Tuning the volume per atom of MnPbO4 (Cmmm) by biaxial strain in the (001) plane

For MnPbO4 (Cmmm), we look for the biaxial strain in the (001) plane that gives a volume per atom of 11.887 Å³ within 0.030 Å³. The volume per atom is calculated with MACE-MPA-0, using MACE. Only the following settings can be used in a run: -3.6, -2.4, -1.2 and 0 %.

Starting at -1.2 %, the calculation gives 12.071 Å³.

The next run uses -2.4 % and gives 11.897 Å³. This choice follows from two facts: the value so far is too high, and stretching a crystal usually gives it more volume. No further runs are needed, because this value is within the tolerance. In total, the search took two runs.